The question is at which shear strain between [1-100] and [11-20] the mean nearest-neighbour distance of MoP (WC type) reaches 2.4547 Å, within 0.0004 Å. I answered it with calculations using PBE in VASP. Keep in mind that calculations could only be done for 0, +1.12, +2.25 and +3.38 %.

I began at 0 % and got 2.4605 Å.
With the first run at the end of the range already too high, the search could only move one way. Running +2.25 % gave 2.4545 Å.
That is within tolerance of the target, so the search stops here.